Minimum direct gap of Al5In3Sb4As2P2 (Cm) as a function of biaxial strain in the (010) plane

The aim here is to find the biaxial strain in the (010) plane at which Al5In3Sb4As2P2 (Cm) has a minimum direct gap of 0.435 eV, give or take 0.010 eV. Each run uses PBEsol in Quantum ESPRESSO. For this, the options are -0.8, 0, +0.8 and +1.6 %, with nothing outside that list.

The first run, at +1.6 %, gives 0.267 eV. Run one used an extreme setting, and its value was too low. That leaves settings on one side only, and +0.8 % comes next, giving 0.368 eV.

Using a straight line through the two latest runs, the estimate is about +0.27 %. The nearest setting available is 0 %. Result: 0.441 eV. That falls within tolerance, which finishes the search in three runs.

All of the runs above appear in the following table, in order of execution.

| strain (%) | minimum direct gap (eV) |
|---|---|
| 1.6 | 0.267 |
| 0.8 | 0.368 |
| 0 | 0.441 |